Thickness of a film with (001) faces as a control on the mean nearest-neighbour distance of ZnO (rock salt)

Using PBEsol in VASP, we searched for the thickness of a film with (001) faces giving a mean nearest-neighbour distance of 2.1228 Å for ZnO (rock salt), to within 0.0006 Å. Only the settings 4.3, 6.4, 8.5 and 10.7 Å were accessible to the calculations.

The first run, at 4.3 Å, gave 2.1126 Å.

Because the first run, at an extreme setting, already gave a value that was too low, the search could only move in one direction. 6.4 Å came next and gave 2.1195 Å.

The last step went the right way but not far enough, so the next run was at 8.5 Å. It gave 2.1228 Å.

That met the target. The final setting was 8.5 Å, giving 2.1228 Å, after three runs.

The table below lists all runs described above, in the order in which they were made.

```
thickness (Å)  mean nearest-neighbour distance (Å)
4.3                                         2.1126
6.4                                         2.1195
8.5                                         2.1228
```